## Finding a crystal with a set density among crystals of space group R-3m

The search covers 15 crystals of space group R-3m. Target: a density of 9.643 g/cm³, within 0.300 g/cm³. Each candidate is calculated in turn, with PBEsol in VASP.

The mean atomic mass of all candidates is already at hand:

```
candidate	mean atomic mass (u)
FeCoSi4	37.85
Cu6Sb3As	82.15
TaCu	122.25
LiMn4O8	27.28
MgHf2B6	49.57
Rb3Ag3As2	91.23
LuHf2B6	66.31
InBi	161.90
Cu5Ru	69.80
CoCu3Pd4O8	50.20
CrB3	21.11
CoAuO2	71.98
KAsF6	28.50
PdRh	104.66
SrSn2As2	94.98
```

Among crystals of space group R-3m, a higher mean atomic mass mostly goes with a higher density. Earlier results show this. The choice of candidate follows it.

CrB3 is calculated first. It gives 4.511 g/cm³. This undershoots. The search turns to Cu6Sb3As, whose mean atomic mass is higher at 82.15 u. The result is 6.974 g/cm³. Fitting a straight line to the last two points gives a mean atomic mass of about 148.30 u. InBi, at 161.90 u, is the nearest match left. It yields 9.447 g/cm³. This is the crystal sought. The search ends after three runs.